Among 9 crystals that contain copper, which one reaches a longitudinal speed of sound of 6.731 km/s, within 0.100 km/s? We calculate the longitudinal speed of sound with PBEsol in VASP 6.6.1, candidate by candidate.

For each candidate, earlier calculations provide the volume per atom. These values are collected below.

| candidate | volume per atom (Å³) |
|---|---|
| YCu5 (P6/mmm) | 14.3 |
| V3Cu (Pm-3n) | 12.6 |
| MgCuBi (half-Heusler) | 21.2 |
| InCu4Ag (F-43m) | 13.9 |
| Cu3Ir (Pmm2) | 12.2 |
| TlCuSeS (Pmm2) | 23.5 |
| CoCuO2 (R-3m) | 9.7 |
| CuBO2 (I-42d) | 8.0 |
| GaCuTe2 (I-42d) | 26.8 |

For crystals that contain copper, volume per atom and longitudinal speed of sound tend to move in opposite directions. A larger volume per atom mostly means a lower longitudinal speed of sound. This trend steers the search.

The search begins with YCu5, which gives 4.964 km/s. The result is too low. CuBO2 has a smaller volume per atom, namely 8.0 Å³. It comes out at 7.711 km/s. Drawing a straight line through the last two results gives about 10.2 Å³ for the volume per atom. Of those left, CoCuO2 (9.7 Å³) is nearest: 6.731 km/s. The target was 6.731 km/s. This crystal meets it, so the search stops here.